The question is at which strain along [100] under uniaxial stress the transverse strain of HfTa2NbC4 (Cmmm) reaches 0.72 %, within 0.07 %. Calculations with PBE in GPAW provide the answer. Calculations are available only at -3, -1.5, +1.5 and +3 %, so the search is confined to these settings.

The first calculation, at +1.5 %, gives -0.36 %. It is known that a crystal that is stretched in one direction usually shrinks across it. As the result so far was too low, the search continued with -1.5 %, yielding 0.36 %. A straight line through the last two results reaches the target at about -3.0 %. The nearest available setting is -3 %, which gives 0.71 %. This is close enough to the target of 0.72 %, and the search ended after three runs.